This section determines the biaxial strain in the (0001) plane that gives GaInAs2 (R3m) a volume per atom of 26.4 Å³, within 0.1 Å³, from PBEsol calculations in GPAW. The available settings are limited to 0, +1.2, +2.4 and +3.6 %.

We start at 0 % and obtain 25.5 Å³.

We know that stretching a crystal usually gives it more volume. As the present value is too low, the search continues with +1.2 % and obtains 26.0 Å³.

From a straight line through the two most recent runs, the target lies at roughly +2.2 %. At +2.4 %, the closest available setting, we find 26.4 Å³.

This lies within the tolerance of the target, and the search ends here.